Among 10 sheets that contain antimony, we seek one whose ionisation energy is 6.000 eV, to within 0.050 eV. Each candidate is calculated in turn with PBE0@PBE, using GPAW 26.7.0. Before these calculations, the structures were relaxed with a different method, PBE.

Earlier calculations provide the band gap for every candidate. These values are collected below.

```
candidate	band gap (eV)
BiSb5S9	1.7
BiSb3Se6	1.7
Sb2Te3	1.8
Sb4Se5S	1.5
Bi2Sb4Te3Se6	1.7
BiSb5Te9	1.6
MgSbSe3	2.6
BiSbTeSe2	1.9
Sb4Te2Se3S	1.4
MgSbS3	3.1
```

For sheets that contain antimony, earlier results indicate that the ionisation energy is mostly higher where the band gap is larger. The choice of candidate is guided accordingly.

1. We begin with BiSb5S9, for which the calculation gives 6.519 eV.
2. As the result is too high, we proceed to Sb4Te2Se3S, whose band gap of 1.4 eV is smaller. The calculation gives 5.675 eV.
3. A linear estimate from the last two results places the target near a band gap of 1.5 eV. The closest remaining candidate is Sb4Se5S, with 1.5 eV. It yields 6.020 eV.

This meets the requirement, and the search is complete after three runs.